## Matching a required maximum instantaneous d-shell moment within crystals that contain sulfur

The task is to identify which of 15 crystals that contain sulfur reaches a maximum instantaneous d-shell moment of 1.484 μB within 0.030 μB. Calculations with PBEsol+DMFT in w2dynamics treat one candidate at a time. Before these calculations, all structures were relaxed with r2SCAN+D3(BJ). DMFT describes the paramagnet at 600 K. Earlier calculations provide the maximum lasting d-shell moment for all candidates. These values are collected below.

| candidate | structure | max. lasting moment of a d shell (μB) |
|---|---|---|
| HfTiVTe2S4 | Cm | 2.10 |
| Zr3TiSe4S4 | Cm | 0.04 |
| NbW2MoS8 | Pmm2 | 0.12 |
| TaNbS4 | Pm | 0.25 |
| TaNbS4 | P-6m2 | 0.26 |
| TaNbS4 | P-3m1 | 0.24 |
| NbS2 | CdI2 type | 0.15 |
| Hf2VTe2S4 | C2/m | 1.75 |
| VSb2S6 | R3 | 0.36 |
| NbSn3S8 | P-3m1 | 0.38 |
| TiS3 | P2_1/m | 0.02 |
| NbS2 | Cmcm | 0.26 |
| ZrTiS6 | Pm | 0.00 |
| TiMoSe2S2 | P3m1 | 0.05 |
| VS6N2 | R3 | 0.15 |

Earlier results for crystals that contain sulfur show that those with a larger maximum lasting d-shell moment mostly have a larger maximum instantaneous d-shell moment. This guides the choice of candidates.

The calculation for TaNbS4 (Pm), taken first, yields 1.692 μB. The result lies above the target. The search therefore moves to ZrTiS6, whose maximum lasting d-shell moment is smaller at 0.00 μB, and obtains 1.477 μB. This is the crystal that was looked for, and the search ends.